In this section I look among 14 crystals of space group Cmmm for one whose shear modulus is 109 GPa, to within 3 GPa. Each candidate was calculated in turn with SevenNet-l3i5, using SevenNet 0.13.0. From earlier calculations, the volume per atom of each candidate is already known. I list these values in the following table.

```
candidate   volume per atom (Å³)
NbBiN2Cl2                  19.19
TaMo                       17.00
IrSnO4                     11.90
WMoSi4                     13.62
GeSnO4                     11.15
ZrNb3O8                    10.84
FeWMoB2                    10.53
Ba3Nb2SnO9                 14.57
NbRuO4                     11.50
Sn4TeSe3                   28.93
HfTa3O8                    10.58
LaAl2Ni                    20.33
BiVO4                      12.93
RuPbO4                     13.00
```

In earlier results for crystals of space group Cmmm, the volume per atom and the shear modulus have mostly moved in opposite directions, a larger volume per atom going with a lower shear modulus. I follow this trend in picking the next candidate.

For BiVO4, the first candidate, I obtain 63 GPa.

This is too low, so I turned to a crystal with a smaller volume per atom: HfTa3O8, whose volume per atom is 10.58 Å³. It gives 32 GPa.

The result for HfTa3O8 does not follow the rule of thumb and lies further from the target. The volume per atom is therefore not the only factor, and I continue. Since the value falls short of the target, the next candidate should have a smaller volume per atom. I chose FeWMoB2 (10.53 Å³) and obtained 108 GPa.

This crystal is the one sought, and three runs were enough to find it.